Which of 12 crystals with the rock-salt structure has a density of states near the Fermi level of 0.32 states/eV per atom, within 0.03 states/eV per atom? We calculate the density of states near the Fermi level with WC+SOC in Elk 10.4.9, one candidate at a time. For the geometry, we used structures that had already been relaxed with PBEsol. The following table gives the known mean atomic mass for each candidate.

```
candidate  mean atomic mass (u)
InTe                      121.2
ScN                        29.5
AlTe                       77.3
TiC                        29.9
RhTe                      115.3
TaC                        96.5
HfC                        95.3
LuN                        94.5
BiTe                      168.3
LaTe                      133.3
MnTe                       91.3
ZnTe                       96.5
```

For crystals with the rock-salt structure, a higher mean atomic mass mostly goes with a higher density of states near the Fermi level, according to earlier results. This helps us decide which candidate to try.

We start with LuN. Its density of states near the Fermi level is 0.05 states/eV per atom. The value is too low, so we choose LaTe, which has a higher mean atomic mass of 133.3 u. The calculation gives 0.69 states/eV per atom. The last two results, joined by a straight line, point to a mean atomic mass of about 110.9 u. Among those left, RhTe is closest at 115.3 u. It gives 0.74 states/eV per atom. The result for RhTe is further off, although the rule of thumb said otherwise. This shows that the mean atomic mass does not tell the whole story. We go on. We need a lower result, which points to a lower mean atomic mass. TaC, with 96.5 u, gives 0.32 states/eV per atom. This lies within the tolerance of the target, so we have found our crystal.